Target for ZnS (P6_3mc): a strain normal to the plane of 1.98 %, within 0.40 %. I vary the biaxial strain in the (10-10) plane and calculate each setting with Stillinger-Weber in LAMMPS 22 Jul 2025. The settings available to me are -3, -1.5, +1.5 and +3 %, and no others.

First run at +1.5 %: -1.64 %. The last result is too low, and a crystal that is stretched in a plane usually gets thinner across it. I therefore chose -3 % as the next setting. Result: 4.03 %. Taking the last two points as a straight line puts the target at roughly -1.4 %, so I go to -1.5 %, the nearest setting. It gives 1.90 %. This is close enough to 1.98 %, and the search ends.